At which biaxial strain in the (0001) plane does the in-plane stress of Ni2BiAs (P-6m2) come to -0.843 GPa, within 0.200 GPa? This is determined with PET-MAD-S 1.6 in UPET. Runs exist for -1.5, -0.75, +0.75 and +1.5 % and for no other setting.

We start at +0.75 %, which gives 1.088 GPa. As more stretching needs more tensile stress and the result so far is too high, the search moves to -1.5 %, giving -1.691 GPa. From a straight line through the last two results, the target lies at about -0.81 %. We run at -0.75 %, the nearest setting available, and obtain -0.972 GPa. The target of -0.843 GPa is thus met within tolerance, after three runs.

The runs described above are summarized in the following table, in order of execution.

| strain (%) | in-plane stress (GPa) |
|---|---|
| 0.75 | 1.088 |
| -1.5 | -1.691 |
| -0.75 | -0.972 |